Finding the pressure that gives TiSiO4 (I4_1md) a target lattice parameter c

The goal is a lattice parameter c of 5.750 Å, within 0.001 Å, for TiSiO4 (I4_1md), and the setting we vary is the pressure. All runs use PET-OMat-S in UPET. Runs are only possible at the following settings: 0, 1.5, 3, 4.5 and 6 GPa.

A first run at 0 GPa comes out at 5.764 Å. Our current value is too high. Physics points the way here: pressure usually shortens the lattice parameters. Following that, we moved to 3 GPa and obtained 5.752 Å. The direction is right but the step was too small. Going further to 6 GPa gives 5.740 Å. The target now lies between the results at 3 GPa and 6 GPa, so the next run is at 4.5 GPa, between the two. It gives 5.746 Å. The search ends without a setting that meets the tolerance. The target of 5.750 Å lies between the results for the neighbouring settings 3 GPa and 4.5 GPa, but neither comes close enough. The nearer of the two is 3 GPa, with 5.752 Å, and a straight line between the two results reaches the target at about 3.5 GPa.